At which biaxial strain in the (001) plane does the minimum direct gap of HfSnO4 (Cmmm) come to 3.974 eV, within 0.010 eV? This is answered with calculations in VASP 6.6.1, using G0W0@PBE. Before these calculations, the structures were relaxed with another method. That method was PBEsol. We can run calculations at the following settings only: -1, -0.5, 0, +0.5 and +1 %.

We begin with a run at -1 %. This gives 4.050 eV. With the starting setting at the edge of what is available and its result above the target, the search can only proceed in one direction. It moves to -0.5 %, where the calculation returns 3.971 eV. The result lies within the tolerance. The search took two runs in total. By interpolation, the setting for exactly 3.974 eV is about -0.519 %.